The aim is a maximum zone-centre phonon frequency without LO shift of 707 cm⁻¹, within 20 cm⁻¹, among 13 crystals of space group P6_3mc. Each candidate gets its own PET-OMat-S calculation in UPET. Earlier calculations already give the bulk modulus of every candidate, listed below.

| candidate | bulk modulus (GPa) |
|---|---|
| LiCdSb | 26.79 |
| Na6MnO4 | 49.34 |
| CdCu2O3 | 109.89 |
| Si3GeC2 | 136.08 |
| RuBC | 304.63 |
| K6ZnTe4 | 15.29 |
| Ge3Pb | 43.80 |
| NbAlC2 | 152.11 |
| NbNiGe | 166.79 |
| TiCrAlC | 140.65 |
| TaAlMoC | 177.25 |
| NbGaC2 | 145.89 |
| CdPbSe2 | 30.15 |

For crystals of space group P6_3mc, past results show a higher bulk modulus usually together with a higher maximum zone-centre phonon frequency without LO shift. Candidates are picked accordingly.

1. A first calculation on TiCrAlC returns 676 cm⁻¹.
2. The result lies below the target, so the search moves to a higher bulk modulus. NbAlC2, at 152.11 GPa, gives 779 cm⁻¹.
3. The result lies above the target, so the search moves to a lower bulk modulus. NbGaC2, at 145.89 GPa, gives 762 cm⁻¹.

Ending the search at this point. The runs made so far, read together with the search rule, place the bulk modulus of the wanted crystal between 140.65 GPa and 145.89 GPa. No candidate left untried has a bulk modulus in that interval. The nearest we came was TiCrAlC's value of 676 cm⁻¹.